This section searches 11 crystals that contain nitrogen for one whose minimum direct gap is 0.727 eV, within 0.090 eV. Each candidate is calculated separately with HSE06 in VASP. The structures used here had been relaxed previously with a separate method, r2SCAN.

The candidates and their known mean atomic mass are listed below.

\begin{tabular}{lrr}
\hline
candidate & structure & mean atomic mass (u) \\
\hline
In5BN6 & P31m & 55.75 \\
ScInN2 & C2/m & 46.95 \\
LuInN2 & P4/mmm & 79.45 \\
ScGaN2 & P3m1 & 35.67 \\
InN & wurtzite & 64.41 \\
Sc4AlN5 & I4/m & 27.68 \\
GaBAsN & Pmn2\_1 & 42.37 \\
Sc4Al3N7 & R-3m & 25.63 \\
Si3Sn3N8 & P-6 & 39.46 \\
In5AsP3N & Imm2 & 75.60 \\
AlB2PN2 & P3m1 & 17.93 \\
\hline
\end{tabular}

Among crystals that contain nitrogen, earlier calculations indicate that those with a higher mean atomic mass generally have a smaller minimum direct gap, and the selection was made on this basis.

1. Sc4AlN5 is calculated first and gives 2.264 eV.
2. This result is too high, so a crystal with a higher mean atomic mass is taken next: In5BN6, with 55.75 u. It gives 1.125 eV.
3. A linear estimate from the last two results places the target near a mean atomic mass of 65.56 u. The closest remaining candidate is InN (64.41 u), which gives 0.697 eV.

Its value lies within the tolerance, and it is thus the crystal sought.